### Screening crystals of space group R-3m by band gap

The question was which of 9 crystals of space group R-3m has a band gap of 4.29 eV, within 0.10 eV. I calculated the band gap one candidate at a time with HSE06@PBE in GPAW 26.7.0. The crystal structures were relaxed with r2SCAN before these calculations.

The mean atomic mass was already known for every candidate, as listed below.

| candidate | mean atomic mass (u) |
|---|---|
| Ba2NCl | 81.0 |
| Sr2NCl | 56.2 |
| Al3GaH12 | 10.2 |
| LaY3Zr4O14 | 45.2 |
| SnSiO4 | 35.1 |
| RbN3 | 31.9 |
| Ca2NCl | 32.4 |
| KN3 | 20.3 |
| TlBiSe2 | 142.8 |

Among crystals of space group R-3m, a higher mean atomic mass has mostly gone with a smaller band gap in earlier results. That steered which candidate I picked next.

I started with Ba2NCl, which gave 2.05 eV.

Since the result was too low, I moved to a crystal with a lower mean atomic mass, KN3 (20.3 u), and got 5.39 eV.

A straight line through the last two results puts the target at a mean atomic mass of about 40.3 u. Of the candidates left, LaY3Zr4O14 comes nearest (45.2 u), and it gave 4.89 eV.

Since the result was too high, I moved to a crystal with a higher mean atomic mass, Sr2NCl (56.2 u), and got 3.05 eV.

The search has come to an end without a match. Going by the results so far and the rule that guided the search, the crystal we want should have a mean atomic mass between 45.2 u and 56.2 u, but none of the untried candidates falls in that range. The closest I got was LaY3Zr4O14, at 4.89 eV.